Among 11 crystals of space group Cm, we want one whose minimum optical phonon frequency is 43.3 cm⁻¹, within 3.0 cm⁻¹. The minimum optical phonon frequency is calculated for each candidate in turn, with GFN1-xTB in tblite. We already have the mean atomic mass for all candidates, as shown in the table.

| candidate | mean atomic mass (u) |
|---|---|
| Al5GaAs3P3 | 43.5 |
| Al2GaAs2P | 50.8 |
| Si5Ge6Sn | 57.9 |
| Si2Ge5Sn5 | 84.4 |
| SiGe4Sn5 | 91.2 |
| In5As3P2 | 86.1 |
| SiGe8Sn | 72.8 |
| Al8AsP7 | 31.7 |
| Al2Ga2InP5 | 46.3 |
| AlB4AsN4 | 20.1 |
| Si3PbC4 | 42.4 |

Earlier work on crystals of space group Cm gives a useful rule of thumb: higher mean atomic mass, mostly lower minimum optical phonon frequency. That is what steers the next pick.

1. Our first run is on AlB4AsN4, which gives 49.8 cm⁻¹.
2. Above target, so on to Al8AsP7, where the mean atomic mass is higher (31.7 u). It gives 79.8 cm⁻¹.
3. The result for Al8AsP7 moved away from the target, against the rule of thumb, so mean atomic mass is clearly not the whole story. We carry on. Since the value is too high, we try Al2GaAs2P, which has a higher mean atomic mass of 50.8 u. Result: 66.1 cm⁻¹.
4. A straight line through the last two results puts the target at a mean atomic mass of about 82.6 u. Of the crystals left, Si2Ge5Sn5 comes nearest, at 84.4 u, and it gives 10.8 cm⁻¹.
5. A linear estimate from the last two points lands at about 64.7 u for mean atomic mass. The closest remaining candidate is Si5Ge6Sn (57.9 u), which gives 42.0 cm⁻¹.

So this is the one, and the search ends here.